At what strain along [110] under uniaxial stress does the transverse strain of Pt2Si (I4/mmm) reach -0.6 % within 0.1 %? Runs with PBEsol in the unnamed code settle this. Calculations are available only at -2, -1, +1 and +2 %, so the answer must be chosen from these settings.

The first run, at +1 %, gives -0.3 %.

It is known that a crystal that is stretched in one direction usually shrinks across it. The present value is too high, so the search moves to +2 % and obtains -0.6 %. This meets the target of -0.6 % within the tolerance, and no further runs are needed.